Locating a wanted density of states near the Fermi level among crystals of space group R3m

The task is to find, among 9 crystals of space group R3m, a crystal whose density of states near the Fermi level lies within 0.010 states/eV per atom of 0.446 states/eV per atom. Candidates are calculated one after the other with revPBE in SIESTA 5.4.2.

For each candidate, the volume per atom is already known from earlier calculations and is given below.

| candidate | volume per atom (Å³) |
|---|---|
| TiTaCN | 10.69 |
| TiWCN | 10.34 |
| TaNb2VN4 | 10.48 |
| Ge3Sn3C2 | 21.43 |
| AlIn4P2N3 | 19.24 |
| AuBiTeSe | 27.64 |
| GaInSbAs | 31.41 |
| TiVCN | 9.51 |
| TiNbCN | 10.68 |

Since earlier results for crystals of space group R3m show that those with a larger volume per atom mostly have a lower density of states near the Fermi level, the volume per atom of each candidate offered a guide to where its density of states near the Fermi level would lie.

The first result is that of GaInSbAs: 0.103 states/eV per atom.

The result lies below the target. The next candidate therefore has a smaller volume per atom: TiTaCN, at 10.69 Å³, which gives 0.348 states/eV per atom.

The result is too low. Turning to a smaller volume per atom, the next candidate is TiVCN (9.51 Å³), which gives 0.441 states/eV per atom.

This is the crystal sought, since its result meets the target of 0.446 states/eV per atom.